## Selecting from crystals of space group Pmmm that contain silicon by their densities of states near the Fermi level

The target is a density of states near the Fermi level of 0.418 states/eV per atom, with a tolerance of 0.003 states/eV per atom, and the candidates are 8 crystals of space group Pmmm that contain silicon. Their density of states near the Fermi level is calculated one by one with LDA in FLEUR MaX-R8.1. The geometries were taken from an earlier relaxation with r2SCAN. The known values of the mean atomic mass for the candidates are collected in the following table.

```
candidate   mean atomic mass (u)
TiPtSi2                     74.8
HfTi2TaSi4                  70.9
ZrHfTi2Si4                  59.7
Ti3NbSi4                    43.6
HfTi3Si4                    54.3
Hf2TaVSi4                   87.7
ZrMoSiGe                    72.0
Ta3NbSi4                    93.5
```

Among crystals of space group Pmmm that contain silicon, earlier results show that those with a higher mean atomic mass mostly have a lower density of states near the Fermi level. This trend guided the choice of candidates.

Starting with TiPtSi2, the calculated density of states near the Fermi level is 0.556 states/eV per atom. Since the result lies above the target, the next candidate should have a higher mean atomic mass. This is Ta3NbSi4, with 93.5 u, and its calculation gives 0.418 states/eV per atom. The search is complete with Ta3NbSi4, which reaches 0.418 states/eV per atom and so meets the target of 0.418 states/eV per atom after two runs.